I tried to identify which of 9 crystals that contain hafnium has a minimum direct gap matching 0.7 eV within 0.1 eV. For this I ran WC calculations in SIESTA, one candidate at a time. I started from earlier calculations of the formation energy, which I collected for all candidates in this table:

```
candidate   structure  formation energy (eV/atom)
ZrHfSi2O8       I-4m2                       -3.33
Zr3HfO8          C222                       -3.58
HfGeO4           Cmmm                       -2.56
Hf2TiSnO8       I-42m                       -2.97
BaSrHfTiO6       Pmmm                       -3.49
HfPbO2F2          R3m                       -2.93
MgHfN2       I4_1/amd                       -1.82
HfO2         P4_2/nmc                       -3.78
CsKHfF6          P3m1                       -3.69
```

Since earlier results for crystals that contain hafnium show that a higher formation energy mostly means a smaller minimum direct gap, I used the formation energy to decide where to look next.

I started with HfO2, which gave 4.6 eV. This was too high, so I chose a crystal with a higher formation energy next: HfGeO4, whose formation energy is -2.56 eV/atom. It gave 1.3 eV. Because the result was too high, I looked for a higher formation energy and chose MgHfN2 at -1.82 eV/atom. I got 0.7 eV. That meets the target of 0.7 eV within the tolerance, so this is the crystal I wanted, found after three runs.